### Screening films with (010) faces that contain sulfur for a target ionisation energy

We search 13 films with (010) faces that contain sulfur for an ionisation energy of 4.4 eV, within 0.1 eV, running PBE in GPAW on a single candidate at each step. Earlier calculations give the mean nearest-neighbour distance of each candidate, as listed below.

| candidate | crystal structure | film | mean nearest-neighbour distance (Å) |
|---|---|---|---|
| Ga2S3(010) | Cc | 6.6 Å | 2.28 |
| Ge3TeSeS(010) | Cm | 6.0 Å | 2.48 |
| BaSeS(010) | Cc | 9.9 Å | 2.56 |
| AgBiS(010) | Pnma | 4.4 Å | 2.46 |
| Li2ScBiS4(010) | C2/m | 9.5 Å | 2.49 |
| Au2S3(010) | Fdd2 | 10.8 Å | 2.35 |
| Cd4SeS3(010) | Cm | 8.5 Å | 2.52 |
| InCuSeS(010) | Cc | 12.1 Å | 2.38 |
| Cs2Rb2Se3S3(010) | Cm | 11.9 Å | 2.72 |
| Na2LaLuS4(010) | C2/m | 10.1 Å | 2.72 |
| SnS(010) | Pnma | 6.0 Å | 2.51 |
| BaS2(010) | C2/c | 4.8 Å | 2.43 |
| Zn4TeSeS2(010) | Cm | 8.1 Å | 2.36 |

The search draws on earlier results for films with (010) faces that contain sulfur, which show that a larger mean nearest-neighbour distance mostly comes with a lower ionisation energy. The search begins with SnS(010). Its ionisation energy comes out at 5.1 eV. Too high, so we turn to Cs2Rb2Se3S3(010), whose mean nearest-neighbour distance of 2.72 Å is larger. It gives 4.4 eV. With 4.4 eV, Cs2Rb2Se3S3(010) falls within the tolerance, and the search stops after two runs.